At which pressure does the density of MgAg (CsCl type) come to 6.347 g/cm³, within 0.030 g/cm³? This is answered with calculations using r2SCAN+rVV10 in VASP. At settings other than 0, 2, 4, 6 and 8 GPa, no runs could be done.

At 0 GPa, the first calculation gives 6.196 g/cm³. Up to this point the value was too low. It is known that pressure raises the density, so the search moved to 2 GPa and obtained 6.354 g/cm³. With 6.354 g/cm³ at 2 GPa, the target is met after two runs.